**Finding the pressure that gives LiInO (P4/mmm) the wanted volume per atom**

The aim is to find the pressure at which LiInO (P4/mmm) has a volume per atom of 12.50 Å³, to within 0.06 Å³. Each run uses PET-MAD-S 1.6 in UPET. Only the settings 0, 2.5, 5, 7.5 and 10 GPa can be computed.

The search begins at 0 GPa, which gives 13.20 Å³. The current result is too high, and pressure lowers the volume per atom. This points to 5 GPa as the next setting. The run there gives 12.51 Å³. This meets the tolerance. The search is complete.